Using PW91 in GPAW 26.7.0, we calculate the electron affinity of 15 films that contain oxygen one by one until a value of 2.58 eV, within 0.10 eV, turns up. All structures used here come from a prior relaxation with PBEsol. The table below lists the band gap for each candidate, taken from earlier calculations.

```
candidate       crystal structure                     film  band gap (eV)
Nb2O5(010)                   Pmmn                   12.9 Å            1.1
MgZn2CdO4(010)                  –  11 Å, Cd at the surface            0.7
HfO2(101)                       –    9 Å, O at the surface            4.3
MnO2(001)                  rutile                    5.7 Å            0.2
MgZn2SnO4(010)                  –  11 Å, Sn at the surface            2.1
BaSrO2(110)                P4/mmm                   10.7 Å            1.9
LiNbO3(0001)                  R-3                   18.9 Å            3.8
Ga2O3(100)                   C2/m                    6.0 Å            2.3
Li2HIO(001)                  Pnma                   13.0 Å            3.8
LiGaO2(100)                Pna2_1                    8.1 Å            2.0
LiTaO3(11-20)                 R3c                    7.7 Å            3.0
SiO2(0001)                 P3_221                   10.9 Å            3.9
HfWO4(100)                   P2_1                    9.8 Å            0.3
SnSiO4(010)                  Cmmm                    9.7 Å            1.2
MnWO4(001)                   P2/c                   10.0 Å            0.8
```

Earlier results for films that contain oxygen point to a trend. A larger band gap mostly comes with a smaller electron affinity, so we pick candidates accordingly.

1. We start with LiTaO3(11-20). Its electron affinity comes out as 4.11 eV.
2. That result is too high, so a crystal with a larger band gap comes next: HfO2(101), whose band gap is 4.3 eV. It gives 2.54 eV.

This crystal meets the target, and the search ends after two runs.